This search targets a mean nearest-neighbour distance of 1.8541 Å, within 0.0003 Å, for GaAlN2 (P3m1). The variable is the thickness of a film with (11-20) faces, and PET-OMat-S calculations in UPET 0.3.1 supply each value. We restrict the runs to 4.7, 6.3, 7.9 and 9.4 Å, and no intermediate settings are computed.

Starting at 7.9 Å, we find 1.8722 Å. The first value is too high, but the way down is not yet clear. A run at 6.3 Å gives 1.8540 Å. The value now falls within the tolerance, which ends the search after two runs.